### Finding a crystal with a chosen minimum optical phonon frequency among crystals that contain indium

Which of 12 crystals that contain indium has a minimum optical phonon frequency of 130.43 cm⁻¹, to within 3.00 cm⁻¹? We calculate the minimum optical phonon frequency for one candidate at a time, using r2SCAN in the unnamed code. The mean atomic mass is already known for every candidate and is listed in the table below.

| candidate | mean atomic mass (u) |
|---|---|
| Al2Ga2InAs5 (Imm2) | 68 |
| In2O3 (Pbcn) | 56 |
| InAgGeSe4 (I-4) | 87 |
| Al2GaIn2Sb5 (R3m) | 96 |
| Y2ScInN4 (Cm) | 49 |
| InI3O9 (P6_3) | 49 |
| Sc3InN4 (P4/mmm) | 38 |
| In2Rh (P4/mmm) | 111 |
| YV2InO8 (I-4) | 36 |
| InCu3O2 (R-3m) | 56 |
| Al3InO6 (R-3) | 29 |
| InCu2Au (P3m1) | 110 |

Earlier results for crystals that contain indium show that mean atomic mass and minimum optical phonon frequency mostly move in opposite directions, so that a higher mean atomic mass tends to go with a smaller value of minimum optical phonon frequency. We use this to guide the choice among the candidates. First we calculate InI3O9 and obtain a minimum optical phonon frequency of 45.38 cm⁻¹. The value lies below the target, so the next candidate should have a lower mean atomic mass. We take Al3InO6, with 29 u, and obtain 131.89 cm⁻¹. This crystal is therefore the one we were looking for.